This section determines the strain along [100] under uniaxial stress for which the uniaxial stress of Cu4SbAs (P4mm) is -1.14 GPa within 0.20 GPa. All runs use PBEsol in VASP. Runs are available at -2, -1, +1 and +2 % and at no intermediate or further settings.

A first run at +1 % results in 1.13 GPa. The result so far is too high. Since more stretching needs more tensile stress, the next run used -1 %, which gave -1.16 GPa. This is sufficiently close to the target of -1.14 GPa, so the search ends after two runs. By interpolation between the runs, the value -1.14 GPa corresponds to about -0.98 %.